**InCuPt2 (P4/mmm): strain along [100] under uniaxial stress required for a given volume per atom**

The question was at which strain along [100] under uniaxial stress the volume per atom of InCuPt2 (P4/mmm) would be 15.839 Å³, with a tolerance of 0.009 Å³. It was answered by runs with PET-OMat-S in UPET. The available settings were limited to -2, -1, 0, +1 and +2 %, and no runs were made at other values.

Starting at +1 %, the calculation returned 15.883 Å³.

The result up to this point was too high. Because stretching a crystal usually gives it more volume, the setting was changed to -1 %. This gave 15.791 Å³.

A linear estimate from the last two runs gave about 0.0 %, and the calculation was therefore made at 0 %, the nearest setting, yielding 15.834 Å³.

The target of 15.839 Å³ was thereby met within the tolerance, and the search ended after three runs.